**Which crystal fits? A target shear modulus among crystals that contain vanadium**

There are 12 crystals that contain vanadium to choose from. We look for one with a shear modulus of 129.84 GPa, within 5.00 GPa. The shear modulus is calculated with SevenNet-l3i5 in SevenNet 0.13.0, one candidate at a time.

For each candidate, the formation energy is already known from previous calculations. The table collects them.

```json
[
  {"candidate": "TiV3Mn4B4 (Amm2)", "formation energy (eV/atom)": -0.53},
  {"candidate": "V6FeAu (Pm-3)", "formation energy (eV/atom)": -0.08},
  {"candidate": "VFeNiGe (F-43m)", "formation energy (eV/atom)": -0.19},
  {"candidate": "VNiSb (half-Heusler)", "formation energy (eV/atom)": -0.12},
  {"candidate": "ZrVN2 (P-3m1)", "formation energy (eV/atom)": -1.11},
  {"candidate": "V3Rh5 (Amm2)", "formation energy (eV/atom)": -0.39},
  {"candidate": "NbV2B6 (R-3m)", "formation energy (eV/atom)": -0.70},
  {"candidate": "Hf2VRe3 (P6_3/mmc)", "formation energy (eV/atom)": -0.42},
  {"candidate": "Nb3V3As2 (R32)", "formation energy (eV/atom)": -0.34},
  {"candidate": "TiTa2V5C4 (P3m1)", "formation energy (eV/atom)": -0.51},
  {"candidate": "VSbSe4 (Imma)", "formation energy (eV/atom)": -0.39},
  {"candidate": "ZrTi2VN4 (C2/m)", "formation energy (eV/atom)": -1.53}
]
```

For crystals that contain vanadium, earlier results link two properties. A higher formation energy mostly comes with a lower shear modulus. We pick candidates with this in mind.

1. The first candidate is VSbSe4. Its shear modulus comes out as 10.88 GPa.
2. The last result is too low. We therefore try ZrTi2VN4, whose formation energy of -1.53 eV/atom is lower. This gives 129.00 GPa.

ZrTi2VN4 meets the target with 129.00 GPa. The search took two runs.